Target: a formation energy of -0.57 eV/atom within 0.04 eV/atom, among 9 crystals of space group C2/m. Each candidate is calculated in turn with PBE+D3(BJ) in GPAW.

The candidates, with their known mean atomic mass:

| candidate | mean atomic mass (u) |
|---|---|
| Ga2SeS | 63 |
| GaAuCl4 | 68 |
| VPtSe2S2 | 78 |
| PtSnTe4 | 137 |
| ZrPt3Se8 | 109 |
| MgZnCl4 | 39 |
| HfSn2Se6 | 99 |
| CaMg2Cl6 | 33 |
| WMoS4 | 68 |

Earlier results for crystals of space group C2/m show that a higher mean atomic mass mostly goes with a higher formation energy. This guides the choice among the candidates.

Starting with HfSn2Se6 gives -0.65 eV/atom. Since the value is too low, the search moves to a higher mean atomic mass: ZrPt3Se8 (109 u), giving -0.55 eV/atom. This crystal meets the target -0.57 eV/atom within the tolerance and ends the search after two runs.